I wanted to find, among 10 point defects in crystals that contain molybdenum, one with a change in volume per atom of 1.9 % give or take 0.1 %. Each candidate was calculated in turn with rSCAN in VASP. From earlier calculations I already had the distance to the site's neighbours of each candidate:

| candidate | crystal structure | defect | mean distance to neighbours (Å) |
|---|---|---|---|
| Zr3MoN4 | P-6m2 | Hf-doped, cell of 32 atoms | 2.235 |
| WMo2 | CdI2 type | 25% Nb, +1.2% biaxial strain in the (0001) plane | 2.762 |
| TiMoN2 | P-6m2 | 25% Nb | 2.197 |
| Pt2WMo | Pmm2 | 25% Au | 2.801 |
| TaMoC2 | P-6m2 | 25% Nb | 2.272 |
| RuMo7N8 | P-3m1 | 14.3% Nb | 2.279 |
| Mo4SiGe7 | Pm | 14.3% Al | 2.612 |
| WMo | Cmmm | 25% Nb | 2.746 |
| MoN | P6_3/mmc | 25% O | 2.286 |
| MoAs2 | C2/m | 25% Ta | 2.827 |

For point defects in crystals that contain molybdenum, earlier results show that those with a larger distance to the site's neighbours mostly have a larger change in volume per atom, so I used that to guide the choice.

I began with Mo4SiGe7 with 14.3% Al. Its change in volume per atom comes out at 0.0 %.

That is too low. The next candidate has a larger distance to the site's neighbours. It is MoAs2 with 25% Ta, at 2.827 Å, and it gives 1.8 %.

That matches 1.9 %, so this is the crystal I was after, found in two runs.